Among 15 crystals of space group I4/mmm, one with a transverse speed of sound of 4.091 km/s, within 0.100 km/s, was sought. Each candidate was calculated in turn with MACE-MPA-0 in MACE.

The mean atomic mass of every candidate was already known and is listed below.

| candidate | mean atomic mass (u) |
|---|---|
| Al8Co4Ni2PtRh | 54.2 |
| Zr3Hf2N5 | 70.1 |
| Ba3In2O6 | 67.1 |
| V7Co | 51.9 |
| Pb3Te2S | 151.5 |
| Sc5MnAl2C2 | 35.8 |
| CrN | 33.0 |
| V7Ni | 51.9 |
| CoNiPt2 | 126.9 |
| InAu2 | 169.6 |
| NbAl5Ni2 | 43.2 |
| NbP2 | 51.6 |
| HfAl3 | 64.9 |
| CuPd3 | 95.7 |
| In3Te2S | 105.3 |

For crystals of space group I4/mmm, earlier results indicated that the transverse speed of sound is mostly lower where the mean atomic mass is higher. This was used to pick candidates.

1. The search began with InAu2, whose transverse speed of sound came out as 1.066 km/s.
2. This was too low, so a crystal with a lower mean atomic mass came next: NbP2, with a mean atomic mass of 51.6 u. It gave 4.086 km/s.

The value was within the tolerance, so this crystal was taken as the result of the search.